**What strain along [111] under uniaxial stress brings MgTe (rock salt) to the wanted uniaxial stress**

We look for the strain along [111] under uniaxial stress that brings the uniaxial stress of MgTe (rock salt) to 1.4 GPa, allowing a deviation of 0.1 GPa. Each run uses PET-OMAD-S+D3(BJ) in UPET. Calculations can only be carried out at the following settings: -2, -1, +1 and +2 %.

A first run is made at +1 %, and it gives 0.7 GPa.
It is known that more stretching needs more tensile stress. Since the value so far is too low, this points the search toward +2 %, and that setting gives 1.4 GPa.
The search is therefore complete after two runs, with the result within the tolerance.